The biaxial strain in the (0001) plane at which Sn3SeS5 (P3m1) attains a chosen volume per atom

We next determine the biaxial strain in the (0001) plane that gives Sn3SeS5 (P3m1) a volume per atom of 21.646 Å³, within 0.020 Å³, through a series of LDA calculations in CP2K 2026.2. Runs are available at -2.25, -1.5, -0.75 and 0 % and at no other settings.

The first run, at 0 %, gives 21.943 Å³.
The value so far is too high. Since stretching a crystal usually gives it more volume, the next run moved to -0.75 %, which gave 21.802 Å³.
A straight line through the last two runs reaches the target at about -1.58 %. The nearest available setting is -1.5 %, which gives 21.657 Å³.
That result lies within the tolerance, and no further runs were needed. The search took three runs in total.